## Finding the share of Al replaced by Ga that gives AlAgS2 (P3m1) the wanted transverse speed of sound

Task: find the share of Al replaced by Ga at which the transverse speed of sound of AlAgS2 (P3m1) reaches 2.0 km/s, within 0.1 km/s. We answer this with r2SCAN calculations in VASP. The available settings are 0, 33.3, 66.7 and 100 %. No other values can be used.

We start at 66.7 %. The result is 2.3 km/s. This is too high. One run does not show which way to go. So we make a second run at 33.3 %. It gives 2.6 km/s. The last step went the wrong way. So we try 100 %, on the other side. This gives 2.0 km/s. This is close enough to 2.0 km/s. We stop after three runs.